For Cd2Cu2N (P4/mmm), we vary the pressure until the lattice parameter c matches 5.184 Å within 0.020 Å. All runs use PBE in VASP 6.6.1. The available settings are limited to 0, 1.5, 3 and 6 GPa.

At 6 GPa, the first calculation yields 4.949 Å. So far the result is too low. From physics, pressure usually shortens the lattice parameters. This points to 3 GPa, and the run gives 5.093 Å. The last two runs define a straight line that meets the target at about 1.1 GPa. We therefore calculate at 1.5 GPa, the nearest option, which gives 5.195 Å. This lies within the tolerance of the target, and the search ends here.

We summarize all of these runs in the table below, listed in the order in which they ran.

```
pressure (GPa)  c (Å)
6               4.949
3               5.093
1.5             5.195
```